# Finding the strain along [111] under uniaxial stress at which ZnGa2O4 (spinel) reaches a target minimum direct gap

To find the strain along [111] under uniaxial stress that brings the minimum direct gap of ZnGa2O4 (spinel) to 3.01 eV (tolerance 0.01 eV), we ran a series of r2SCAN calculations in GPAW. All calculations were performed on structures relaxed beforehand with PBEsol. Only the settings 0, +1.2, +2.4 and +3.6 % are accessible in the present set of runs.

We started at 0 %, which gives 3.29 eV.

+2.4 % was tried next, because the first run, made at the end of the range of settings, gave a value that was too high and left candidates on one side only. It gave 3.11 eV.

Linear estimation from the last two results places the target near +3.7 %, so we ran +3.6 %, which yields 3.01 eV.

This meets the target: at +3.6 %, the value is 3.01 eV, after three runs in total.